Candidates come from a set of 9 crystals that contain strontium, and PBEsol calculations in VASP 6.6.1 give the electronic permittivity of each in turn until one reaches 4.53, within 0.20. The following table lists the band gap for each candidate, taken from earlier calculations.

```
candidate         structure  band gap (eV)
Sr3CdF8               Pm-3m          4.827
SrCaF4               P4/nmm          6.902
BaSr2S3               P-3m1          2.070
Sr4TeSe3              Pm-3m          1.868
BaSrVGaO6             F-43m          1.466
SrSiO3     cubic perovskite          2.869
Sr2TiSnO6              I4/m          3.045
Sr3PbS4               Pm-3m          1.353
SrCaTi2O6             Fm-3m          1.835
```

The search draws on earlier results for crystals that contain strontium, which show that a larger band gap mostly comes with a lower electronic permittivity.

1. First, we calculate SrSiO3 and obtain 3.98.
2. To bring the result up toward the target, we choose a smaller band gap: Sr4TeSe3 with 1.868 eV, giving 5.64.
3. A straight line through the last two results puts the target at a band gap of about 2.537 eV. Of the remaining candidates, BaSr2S3 comes nearest (2.070 eV) and gives 4.98.

No untried candidate has band gap between 2.070 eV and 2.869 eV, which is where the results and the search rule place the wanted crystal. The search therefore ends here. The closest value comes from BaSr2S3, with 4.98.